Searching crystals of space group I-4 for a chosen volume per atom

The task is to find which of 10 crystals of space group I-4 has a volume per atom of 25.651 Å³, to within 0.900 Å³. Calculations with r2SCAN in VASP 6.6.1 give the volume per atom of one candidate at a time. We already know the mean atomic mass of every candidate and list it below.

| candidate | mean atomic mass (u) |
|---|---|
| AlAg2BSe4 | 71.18 |
| InAgAuBSe4 | 93.29 |
| CuAgHgSnTe4 | 125.14 |
| ScZn2PN4 | 32.84 |
| ZrHfTiSiO8 | 39.47 |
| AlCdCuHgSe4 | 89.93 |
| In4SeC2S | 74.29 |
| LiSiBO4 | 15.69 |
| Cd5Te4Se | 115.14 |
| HfGe2SnO8 | 47.54 |

The search draws on a trend among crystals of space group I-4: in earlier results, those with a higher mean atomic mass mostly show a larger volume per atom.

First in line is HfGe2SnO8, with a calculated volume per atom of 10.326 Å³. Too low, so we pick a crystal with a higher mean atomic mass. The choice is Cd5Te4Se, at 115.14 u, which gives 33.888 Å³. From the last two results, a linear estimate places the target at a mean atomic mass of about 91.51 u. We choose AlCdCuHgSe4, whose mean atomic mass of 89.93 u is nearest, and obtain 25.132 Å³. This matches the target of 25.651 Å³, and the search stops after three runs.